The aim is a c-axis lattice thermal conductivity at 300 K of 12.9 W/(m K) (tolerance 0.1 W/(m K)) for LiAlO2 (R-3m), to be reached by varying the strain along [0001] under uniaxial stress. Calculations use PBEsol in Quantum ESPRESSO 7.5. Only the settings -4.5, -3, -1.5 and 0 % are admissible for the calculations.

The first run, at 0 %, gives 10.0 W/(m K). The first run used a setting at one end of the available range and gave a value below the target, so only settings on one side remain. The next run, at -1.5 %, gives 10.8 W/(m K). From a straight line through the last two runs, the target lies near -5.4 %. Running at the nearest setting, -4.5 %, yields 12.9 W/(m K). The result is close enough to the target of 12.9 W/(m K), so no further runs are needed.

The table below summarizes every run in chronological order.

| strain (%) | c-axis lattice thermal conductivity at 300 K (W/(m K)) |
|---|---|
| 0 | 10.0 |
| -1.5 | 10.8 |
| -4.5 | 12.9 |